Screening crystals that contain tungsten for a target formation energy

Here we look for a crystal among 11 crystals that contain tungsten with a formation energy of -1.9242 eV/atom, within 0.0900 eV/atom, calculating the formation energy with PBEsol in VASP 6.6.1 candidate by candidate.

Here are the candidates together with their volume per atom, as found in earlier calculations.

\begin{tabular}{lrr}
\hline
candidate & structure & volume per atom (Å³) \\
\hline
NiPt2W & P4/mmm & 14.041 \\
Ta3WC2 & P-3m1 & 13.284 \\
Nb5WMo4 & P4/mmm & 16.331 \\
WAs2 & Cmc2\_1 & 16.820 \\
W3Mo2Si10 & C2/m & 13.344 \\
WSi3O8 & Immm & 8.771 \\
Ta4WCN4 & P3m1 & 10.652 \\
LiInW2O6 & Fm-3m & 12.052 \\
Pt2W & Immm & 14.969 \\
W6C5 & C2/m & 10.810 \\
WO3 & P-42\_1m & 13.954 \\
\hline
\end{tabular}

The choice here is guided by earlier results for crystals that contain tungsten, where a larger volume per atom has mostly come with a higher formation energy. The search starts with Nb5WMo4, which gives -0.1160 eV/atom. That is too high, so the next candidate has a smaller volume per atom: LiInW2O6, with 12.052 Å³. It gives -1.8760 eV/atom. This is the crystal that was being looked for, so the search ends here.